What we set out to find was the share of Pb replaced by Sn that brought the density of PbS (rock salt) to 6.8 g/cm³ within 0.1 g/cm³, using r2SCAN calculations in VASP 6.6.1. Only the settings 0, 25, 50, 75 and 100 % are admissible for the calculations.

We opened with a run at 100 %. It returned 5.1 g/cm³. That first run, at the outermost setting, gave a value that was too low. Nothing lay past it, so we went the other way to 75 %, and the result was 5.7 g/cm³. From the last two runs, a linear estimate gave about 29 %. We could not run exactly there, so we took 25 % and got 6.9 g/cm³. That was within the tolerance, so we stopped there.